Biaxial strain in the (001) plane as a means of setting the density of HfTi3O8 (Immm)

This study seeks the biaxial strain in the (001) plane that brings the density of HfTi3O8 (Immm) to 5.362 g/cm³, within 0.010 g/cm³, by means of PET-OMat-S calculations with UPET. In the present work, only the settings 0, +0.75, +1.5 and +2.25 % were accessible to calculation.

An initial calculation at 0 % yields 5.564 g/cm³. The current value is too high. As stretching a crystal usually lowers its density, the appropriate next setting is +0.75 %, for which the calculation returned 5.494 g/cm³. A linear estimate based on the last two runs places the target near +2.16 %. The closest available setting is +2.25 %, which yields 5.359 g/cm³. The value thus meets the target of 5.362 g/cm³ within the stated tolerance, and the search ends here after three runs.